### Matching a required degree of spin polarisation near the Fermi level within a set of crystals of space group Immm

From 8 crystals of space group Immm, a crystal is to be identified whose degree of spin polarisation near the Fermi level is 82 %, within 1 %. The degree of spin polarisation near the Fermi level is obtained one candidate at a time from PBE calculations in FLEUR.

The following table gives the mean atomic mass of all candidates, as known beforehand.

```
candidate  mean atomic mass (u)
Hf3V2N5                   70.74
Ni2Pd                     74.60
Ni5Pd2                    72.33
Fe2MoB4                   35.84
AlCo3                     50.95
Fe2Ni5                    57.88
Co3Cu2                    60.78
Ni2Pt                    104.16
```

Since earlier results for crystals of space group Immm show that a higher mean atomic mass mostly accompanies a higher degree of spin polarisation near the Fermi level, this relation serves as a guide in choosing among the candidates.

The first crystal calculated is AlCo3, with a result of 59 %.

To raise the result, the search moves to a higher mean atomic mass: Ni5Pd2, with 72.33 u, gives 80 %.

A straight line through the last two results puts the target at a mean atomic mass of about 74.37 u. Of the crystals left, Ni2Pd comes nearest, with 74.60 u. It gives 82 %.

With 82 %, Ni2Pd meets the target of 82 %. In total, three runs were needed.